At which strain along [0001] under uniaxial stress does the Fermi velocity of CoPdSeO (R3m) reach 2.06 ×10⁵ m/s, within 0.01 ×10⁵ m/s? Calculations with PBEsol in VASP 6.6.1 answer this. The search is limited to the settings -1.5, -0.75, 0, +0.75 and +1.5 %, since runs are possible there and nowhere else.

A first run at 0 % gives 2.00 ×10⁵ m/s. This is below the target, and one run cannot tell which way to move. A second run at -1.5 % gives 2.13 ×10⁵ m/s.

A straight line through the last two points crosses the target at about -0.69 %. Of the available settings, -0.75 % is nearest. It gives 2.06 ×10⁵ m/s. That lies within the tolerance around the target of 2.06 ×10⁵ m/s. The search stops here.